Setting the mean nearest-neighbour distance of NbTe2 (CdI2 type) by varying the biaxial strain in the (0001) plane

We search for the biaxial strain in the (0001) plane that sets the mean nearest-neighbour distance of NbTe2 (CdI2 type) to 2.8075 Å within 0.0020 Å. Each run uses PBE+D3(BJ) in the unnamed plane-wave code. Calculations are available only at -3, -1.5, 0, +1.5 and +3 %.

We begin with -1.5 %, which gives 2.7817 Å. The current result is too low. It is known that stretching a crystal usually moves its atoms apart. This points to +1.5 %, which yields 2.7978 Å. A straight line through the last two runs reaches the target near +3.3 %. The nearest available setting is +3 %. It gives 2.8074 Å. The target, 2.8075 Å, is thus met within the tolerance. In total the search took three runs.